Which strain along [11-20] under uniaxial stress brings the band gap of MgCdSeS (R3m) to 1.744 eV, within 0.004 eV? PBEsol calculations in SIESTA are made at several settings to find out. The available settings are limited to 0, +0.75, +1.5 and +2.25 %.

The first run, at +2.25 %, gives 1.656 eV.

With the extreme setting, the first result was too low. The search therefore continued on the one remaining side with +1.5 %, which gave 1.687 eV.

By a straight line through the two latest values, the target lies at about +0.12 %. At 0 %, the nearest setting, the result is 1.744 eV.

This lies within the tolerance of the target, so the search ends.

The complete sequence of runs is given in the following table.

```
strain (%),band gap (eV)
2.25,1.656
1.5,1.687
0,1.744
```